### Matching a prescribed minimum direct gap within a set of crystals of three elements

Which of 10 crystals of three elements has a minimum direct gap of 1.06 eV, within 0.10 eV? We calculate minimum direct gap for one candidate at a time, at the PBEsol level with VASP. Each candidate's mean atomic mass, available beforehand, is tabulated below.

| candidate | mean atomic mass (u) |
|---|---|
| ZnSnP2 (P-4m2) | 61.51 |
| Ga3InN4 (I-42m) | 47.50 |
| Cd4HgS5 (Imm2) | 81.05 |
| MgZn3O4 (Cmmm) | 35.56 |
| Na3YBr6 (Fm-3m) | 63.73 |
| Zn5Se4S (R3m) | 67.48 |
| SiPbC2 (P6_3mc) | 64.83 |
| Mg3ZnO4 (P-6m2) | 25.29 |
| Al5As4P (Imm2) | 46.56 |
| CaHCl (P6_3/mmc) | 25.51 |

Within crystals of three elements, previous results link a higher mean atomic mass mostly to a smaller minimum direct gap. The next candidate is chosen with this in mind.

We begin with MgZn3O4, obtaining 1.25 eV. Next is Al5As4P, whose mean atomic mass of 46.56 u is higher. Its result is 1.30 eV. For Al5As4P, the value departs from the target despite the guidance from mean atomic mass. Other factors evidently matter, and the search goes on. A higher mean atomic mass is needed, and Ga3InN4 (47.50 u) is calculated next, returning 0.99 eV. This crystal is the one sought, and the search ends after three runs.